# Which strain along [001] under uniaxial stress puts the mean nearest-neighbour distance of VO2 (rutile) where I want it

Using PBEsol in VASP 6.6.1, I vary the strain along [001] under uniaxial stress until the mean nearest-neighbour distance of VO2 (rutile) is 1.912 Å to within 0.001 Å. The settings open to me are -2, -1, 0, +1 and +2 %, and nothing else.

At 0 % the result is 1.907 Å. The current value is too low, and stretching a crystal usually moves its atoms apart. That points me to +1 %, which came out at 1.912 Å. Good enough: the result is within tolerance, and I made two runs in total.